To find which of 15 crystals of space group P4mm reaches an effective hole mass of 1.17 mₑ to within 0.10 mₑ, candidates were calculated in turn using r2SCAN+rVV10 as implemented in VASP 6.6.1.

The minimum direct gap of each candidate is known from earlier calculations and is listed in the following table.

| candidate | minimum direct gap (eV) |
|---|---|
| CdPbO2 | 1.9 |
| PtGeO2 | 1.2 |
| Pb4TeSe3 | 0.4 |
| Ba2GeSnF8 | 3.9 |
| CdGeO2 | 1.4 |
| MgSn5O6 | 1.6 |
| Zn2GeSn3O6 | 1.7 |
| MgSnS2 | 1.5 |
| GeSnS2 | 0.6 |
| GeSnPb2F8 | 3.8 |
| GePbO2 | 2.3 |
| ZnPb3O4 | 2.0 |
| MgSn5S6 | 0.7 |
| MgSnO2 | 2.4 |
| MgCdSn2O4 | 1.5 |

Among crystals of space group P4mm, a larger minimum direct gap has in earlier results mostly gone with a larger effective hole mass, which served as a guide in choosing the next candidate.

1. A calculation for Pb4TeSe3, the first candidate, yields 0.15 mₑ.
2. Since the value falls short of the target, the next candidate is Zn2GeSn3O6, whose minimum direct gap is larger at 1.7 eV. Its result is 0.83 mₑ.
3. A linear estimate from the two latest results places the target near a minimum direct gap of 2.3 eV. The nearest remaining crystal is GePbO2 (2.3 eV), which yields 1.08 mₑ.

This crystal is therefore the one that was sought, and the search ended there.